Which of 11 crystals of space group R3m that contain nitrogen reaches a minimum optical phonon frequency of 181.9 cm⁻¹, within 8.0 cm⁻¹? To answer this, the minimum optical phonon frequency is computed with LDA in CP2K for one candidate at a time. Each candidate's mean atomic mass is already known and serves as a guide. The values are listed below.

```
candidate  mean atomic mass (u)
GaAlN2                     31.2
BN                         12.4
AlAsPN                     36.7
AlIn3Sb3N                  93.8
AlSbPN                     48.4
B2PN                       16.7
InBAsN                     53.6
AlBN2                      16.5
ScInN2                     46.9
AlBAsN                     31.7
GaBAsN                     42.4
```

For crystals of space group R3m that contain nitrogen, a higher mean atomic mass has mostly been found together with a lower minimum optical phonon frequency in earlier results. The search uses this to decide which candidate to calculate next.

For AlIn3Sb3N, the first crystal calculated, the minimum optical phonon frequency is 38.4 cm⁻¹.

With the last result too low, InBAsN is chosen next for its lower mean atomic mass of 53.6 u. Its calculation gives 106.6 cm⁻¹.

Since the result lies below the target, a crystal with a lower mean atomic mass is taken next: ScInN2, at 46.9 u, which gives 107.0 cm⁻¹.

The result falls short of the target, so the search moves to AlAsPN, whose mean atomic mass of 36.7 u is lower. It gives 121.0 cm⁻¹.

This is too low, so the next candidate should have a lower mean atomic mass. The choice is GaAlN2, whose mean atomic mass is 31.2 u, and it gives 180.4 cm⁻¹.

This crystal satisfies the target within the tolerance, which ends the search after five runs.